At which share of Te replaced by Bi does the lattice parameter c of Pt3Te4Se2 (Cm) reach 8.8347 Å, within 0.0007 Å? Calculations with PBE in the unnamed plane-wave code answer this. Runs are possible only at 0, 4.17, 8.33 and 12.5 %.

Starting at 0 % yields 8.7885 Å. With the first run at a limit of the range and its value too low, the remaining choices all lie on one side. The run at 4.17 % yields 8.7899 Å.

Not yet far enough. At 8.33 %, further along, the value is 8.8327 Å. Still short of the target, so the search continues to 12.5 %: 8.8345 Å. The target of 8.8347 Å is met within the tolerance, and the search is complete after four runs.